For CdCu2SiTe4 (I-42m), I searched for the biaxial strain in the (100) plane that gives a minimum direct gap of 0.256 eV within 0.005 eV, using optB88-vdW in VASP. Structures were not relaxed at this level but taken from an HSE06 relaxation. There are no runs outside -4.5, -3, -1.5 and 0 %, so intermediate settings cannot be checked.

A first run at 0 % yields 0.353 eV. Too high at the extreme setting means the remaining settings are all on one side. The next run uses −3 % and returns 0.312 eV. That step went the right way but not far enough, so next is −4.5 %: 0.258 eV. That is close enough to 0.256 eV to be within the tolerance, so no further runs are needed.